# Finding the strain along [001] under uniaxial stress that gives TaAl2Ni (I-4m2) a chosen Fermi velocity

We ask at which strain along [001] under uniaxial stress the Fermi velocity of TaAl2Ni (I-4m2) reaches 3.19 ×10⁵ m/s within 0.01 ×10⁵ m/s, and answer this with optB86b-vdW calculations in VASP 6.6.1. We compute this quantity only at -4.5, -3, -1.5 and 0 %.

The first run, at -3 %, gives 3.17 ×10⁵ m/s. This lies below the target, and one point cannot show how the value changes, so a second run follows at -4.5 %. It gives 3.11 ×10⁵ m/s.

We reverse direction and run at -1.5 %, because the last step led away from the target, and obtain 3.19 ×10⁵ m/s. This run satisfies the tolerance and completes the search.